The question was which of 11 crystals of space group P4/mmm reaches a density of 6.377 g/cm³ within 0.300 g/cm³, and we answered it by calculating one candidate at a time with PBE in VASP. We already had the mean atomic mass of each candidate, listed here.

| candidate | mean atomic mass (u) |
|---|---|
| KC8 | 15.0 |
| InGe2O2 | 58.4 |
| Be3Te | 38.7 |
| TmTaSe4 | 111.0 |
| Pd2IrSi2 | 92.2 |
| W3MoGe8 | 102.4 |
| CrAl3N4 | 23.6 |
| LiBe | 8.0 |
| CsBe | 71.0 |
| Zn2CdSeS2 | 64.4 |
| DyGe3P | 82.3 |

Among crystals of space group P4/mmm, a higher mean atomic mass has mostly gone with a higher density in earlier results, and this guides which candidate to try.

The first candidate is TmTaSe4, whose density comes out as 7.758 g/cm³. Since the result is too high, we chose Pd2IrSi2, whose mean atomic mass is lower at 92.2 u, and obtained 9.882 g/cm³. Against the rule of thumb, Pd2IrSi2 took the value further from the target, which shows that the mean atomic mass alone does not decide the outcome. The search went on. Since the result is too high, we chose InGe2O2, whose mean atomic mass is lower at 58.4 u, and obtained 4.635 g/cm³. A linear estimate from the last two results points to a mean atomic mass of about 69.6 u. Among those left, CsBe (71.0 u) is closest, with a result of 2.812 g/cm³. The result for CsBe moved away from the target, against the rule of thumb, so the mean atomic mass is clearly not all that counts. We continued the search nonetheless. Since the result is too low, we chose DyGe3P, whose mean atomic mass is higher at 82.3 u, and obtained 6.310 g/cm³. This is within the tolerance, so the crystal sought has been found after five runs.